We search for the strain along [010] under uniaxial stress at which the band gap of Ta2O5 (Cmmm) reaches 2.13 eV within 0.01 eV, using PBEsol calculations in VASP. The available settings are limited to 0, +0.8, +1.6 and +2.4 %.

At 0 %, the first calculation yields 2.10 eV.

The result at the extreme setting lies below the target, which leaves settings on a single side. Of these, +1.6 % is the next to run, and it returns 2.16 eV.

A linear estimate from the last two runs places the target near +0.80 %. We run the closest available setting, +0.8 %, and obtain 2.13 eV.

This value is within the tolerance, which ends the search.